Exercise: which of 17 crystals of three elements has a minimum direct gap of 2.101 eV, within 0.200 eV? The minimum direct gap is calculated with r2SCAN+D3(BJ) in VASP, one candidate at a time. Structure relaxation was done earlier, with PBE. For every candidate we already know the mean atomic mass. The table gives it.

| candidate | mean atomic mass (u) |
|---|---|
| Rb5AuSe3 (P-62m) | 95.7 |
| MgSiO3 (C2/m) | 20.1 |
| Si2SnO6 (C2) | 30.1 |
| SnSiO4 (I-4) | 35.1 |
| AlCuS2 (I-42d) | 38.7 |
| Zn6HgTe7 (R3m) | 106.1 |
| Ga3In4P7 (R3m) | 63.2 |
| Cd6HgTe7 (R3m) | 126.3 |
| SiGe5N8 (Pm) | 35.9 |
| Al4AsP3 (R3m) | 34.5 |
| RbAu3O2 (P-3m1) | 118.1 |
| Si2GeO6 (C2) | 25.0 |
| GaInN2 (R3m) | 53.1 |
| Al4GaP5 (I-4) | 33.3 |
| GaInS3 (Cm) | 56.1 |
| Lu4S3O3 (Cm) | 84.4 |
| Si3GeO8 (P2/m) | 23.7 |

Earlier results for crystals of three elements show that those with a higher mean atomic mass mostly have a smaller minimum direct gap. We use this to choose the next candidate.

1. The first candidate is GaInN2. Its minimum direct gap comes out as 0.403 eV.
2. The result lies below the target. So we turn to MgSiO3, which has a lower mean atomic mass of 20.1 u. Its value is 5.487 eV.
3. The last two results define a straight line. On it, the target falls at a mean atomic mass of about 42.1 u. AlCuS2 comes closest, with 38.7 u, and gives 2.124 eV.

The search ends here, since this crystal is the one we looked for.